Calculations at the PBEsol level in the unnamed plane-wave code were used to locate the biaxial strain in the plane normal to [001] at which WTe2 (P4_2/mnm) attains a pressure of 2.9 GPa, to within 0.3 GPa. Runs can be carried out only at -4.04, -2.39, +0.56, +2.01 and +2.54 %, with no intermediate settings.

We began at +2.54 %, which yields −2.6 GPa. So far the value is too low. It is known that stretching a crystal lowers the pressure in it, and the search therefore continues with +2.01 %, for which we obtain −2.0 GPa.

According to a linear estimate from the last two runs, the target is reached at about −2.32 %. At −2.39 %, the closest available setting, we find 2.4 GPa. Moving in the same direction to −4.04 %, since the last step had not gone far enough, we find 3.8 GPa. Between the neighbouring settings −4.04 % and −2.39 %, the result passes through the target of 2.9 GPa, yet neither of them lies within the tolerance. The setting −2.39 % comes closest, giving 2.4 GPa, and a straight line between the two results reaches the target at about −2.98 %.